## Worked example: which of the crystals that contain aluminium has the wanted bulk modulus

We are given 16 crystals that contain aluminium. We look for one whose bulk modulus equals 102 GPa to within 6 GPa. Each candidate is calculated separately with PET-OMAD-S in UPET. Earlier calculations give the mean nearest-neighbour distance of each candidate. The table below lists these values.

| candidate | mean nearest-neighbour distance (Å) |
|---|---|
| AlPt (P2_13) | 2.595 |
| AlSb3As3P (Pm) | 2.616 |
| Sc3AlGaIn3N8 (Cm) | 2.185 |
| YAl2InN4 (Cm) | 1.963 |
| AlGa7Sb8 (P3m1) | 2.645 |
| Al4Co3Ru (Im-3m) | 2.483 |
| TaAlRu2 (Heusler) | 2.650 |
| Al4Ga4P7N (Cm) | 2.250 |
| VAlB (Cmcm) | 2.081 |
| CaAl2 (I4/mmm) | 2.925 |
| AlIn2As3 (I-4m2) | 2.553 |
| ScAl2BiN4 (R-3m) | 2.159 |
| ScAlInN3 (C2/c) | 2.131 |
| Al2In2Sb3As (Fmm2) | 2.602 |
| AlInS3 (Cm) | 2.377 |
| SrAl2Ag2 (I4/mmm) | 2.780 |

Earlier results for crystals that contain aluminium show a trend. Those with a larger mean nearest-neighbour distance mostly have a lower bulk modulus. We use this to guide the choice.

1. First we take Al2In2Sb3As. Its bulk modulus is 50 GPa.
2. That value is too low. A smaller mean nearest-neighbour distance should help, so we try AlInS3 (2.377 Å). The result is 66 GPa.
3. Too low. Next comes Al4Ga4P7N, with a smaller mean nearest-neighbour distance of 2.250 Å. It yields 86 GPa.
4. The linear estimate gives a mean nearest-neighbour distance of 2.148 Å. The best match left is ScAl2BiN4, at 2.159 Å. The calculation gives 203 GPa.
5. From the last two points, a straight line predicts a mean nearest-neighbour distance of roughly 2.238 Å. The nearest remaining crystal is Sc3AlGaIn3N8, with 2.185 Å. It yields 198 GPa.

The results so far, together with the rule that guided the search, place the wanted crystal at a mean nearest-neighbour distance between 2.185 Å and 2.250 Å. None of the untried candidates has a mean nearest-neighbour distance in that range. The closest result was that of Al4Ga4P7N, at 86 GPa. The search therefore ends here without a match.